**Pt3TeSe5 (Cm): biaxial strain in the (010) plane required for a target in-plane stress**

The biaxial strain in the (010) plane is sought at which Pt3TeSe5 (Cm) has an in-plane stress of 1.12 GPa, within 0.20 GPa, using calculations with PBE+D3(BJ) in VASP. Runs could be performed at -1.6, -0.8, +0.8 and +1.6 % and at no other settings.

The initial run at −1.6 % yields −2.49 GPa. Since more stretching needs more tensile stress and the present value is too low, +0.8 % is the natural next setting. It yields 1.07 GPa. This is close enough to the target, and two runs suffice.